The task is to find which of 12 crystals of space group I4mm that contain sulfur reaches a density of 4.84 g/cm³ ±0.20 g/cm³. Candidates are run one by one with MACE-MPA-0 in MACE 0.3.16.

Candidates and their known mean atomic mass:

| candidate | mean atomic mass (u) |
|---|---|
| SnPb2SeS2 | 113 |
| TaVS5 | 56 |
| Ge5Te2SeS2 | 76 |
| MgPb4Se4S | 120 |
| Ca3Zr2Te3S4 | 68 |
| Ba3Zr2Te3S4 | 92 |
| TaNbS5 | 62 |
| TaSbS5 | 66 |
| Sr3Zr2Te3S4 | 80 |
| BaCa2PbBiSbS | 112 |
| Zr3HfSi4S4 | 58 |
| LaLuMgS4 | 67 |

Among crystals of space group I4mm that contain sulfur, those with a higher mean atomic mass have mostly had a higher density in earlier results. That guides which candidate to try.

BaCa2PbBiSbS goes first and gives a density of 5.38 g/cm³. Above the target. A lower mean atomic mass is tried with Ba3Zr2Te3S4 (92 u), which gives 4.73 g/cm³. That is the one, so no further candidates need to be checked.